Calculations with PET-OMat-S in UPET determine the share of Ge replaced by Sn at which the lattice parameter b of Si3Ge (R3m) comes to 4.07 Å, within 0.01 Å. The choice of setting is restricted to 0, 33.3, 66.7 and 100 %.

Starting at 0 % gives 3.91 Å. The first run used an extreme setting and gave a value that is too low, which leaves settings on one side only. The next is 33.3 %, giving 3.96 Å. The last step fell short in the right direction, so 100 %, further on, comes next: 4.07 Å. The target 4.07 Å is met within the tolerance, which ends the search after three runs.